Among 12 crystals that contain molybdenum, a crystal with a Debye temperature of 456.5 K, within 20.0 K, was sought. Candidates were calculated one after another using PBEsol in the unnamed plane-wave code. Earlier calculations had already given mean nearest-neighbour distance for every candidate. These values are listed below.

<table>
<tr><th>candidate</th><th>structure</th><th>mean nearest-neighbour distance (Å)</th></tr>
<tr><td>TaNbMoC2</td><td>R3m</td><td>2.145</td></tr>
<tr><td>Nb2V3Mo</td><td>R-3m</td><td>2.666</td></tr>
<tr><td>NbMoN2</td><td>Pnnm</td><td>2.182</td></tr>
<tr><td>WMoC</td><td>I-4m2</td><td>2.068</td></tr>
<tr><td>Ti3Ni2Mo</td><td>P4/mmm</td><td>2.602</td></tr>
<tr><td>TiCu2Mo</td><td>Pmmm</td><td>2.581</td></tr>
<tr><td>NbMo3</td><td>Cmmm</td><td>2.702</td></tr>
<tr><td>TiMoGe2</td><td>P4mm</td><td>2.659</td></tr>
<tr><td>VMoC2</td><td>R-3m</td><td>2.096</td></tr>
<tr><td>Nb2Mo2CN3</td><td>P3m1</td><td>2.166</td></tr>
<tr><td>WMoN2</td><td>Pmc2_1</td><td>2.142</td></tr>
<tr><td>ZrMo3N4</td><td>P-3m1</td><td>2.170</td></tr>
</table>

Earlier results for crystals that contain molybdenum showed that those with a larger mean nearest-neighbour distance mostly had a lower Debye temperature. This guided the choice of candidates.

For the first candidate, VMoC2, the calculated Debye temperature was 811.0 K.

The value was too high. The search moved to a larger mean nearest-neighbour distance with TiMoGe2 (2.659 Å), which gave 455.0 K.

The tolerance was met with this crystal, and the search ended.